The minimum direct gap of crystals of space group P3m1 and a search for a target value

There are 13 crystals of space group P3m1 to choose from, and the one wanted has a minimum direct gap of 3.544 eV, to within 0.100 eV. Its minimum direct gap is found by calculations with HSE06 in VASP, done for one candidate after another. The crystal structures used here had been relaxed beforehand with a different method, PBE.

The following table gives the mean atomic mass of all candidates, which is known beforehand.

| candidate | mean atomic mass (u) |
|---|---|
| AlGaInSb3 | 96.13 |
| Al3InN4 | 31.47 |
| ZrHfSiO6 | 43.75 |
| Sc2Ga3InN6 | 41.50 |
| MgCd3Se2S2 | 72.95 |
| Pb2TeS | 143.51 |
| MgCd2Te3 | 105.32 |
| Si2PbC3 | 49.90 |
| Si3SnC4 | 31.38 |
| AlB2AsP2 | 30.91 |
| YAl3B2N6 | 22.96 |
| AlGa2Sb3 | 88.62 |
| Al2GaAs3 | 58.08 |

Earlier results for crystals of space group P3m1 show that those with a higher mean atomic mass mostly have a lower value of the minimum direct gap. This was used to guide the choice of candidates.

The first candidate is AlGaInSb3, and its minimum direct gap comes out as 0.365 eV.

The result lies below the target, so AlB2AsP2 is tried next, as its mean atomic mass is lower (30.91 u). It gives 2.346 eV.

Since the result is below the target, a crystal with a lower mean atomic mass is chosen next. This is YAl3B2N6, whose mean atomic mass is 22.96 u, and it gives 3.586 eV.

The result is within the tolerance, which means this crystal is the answer, found after three runs.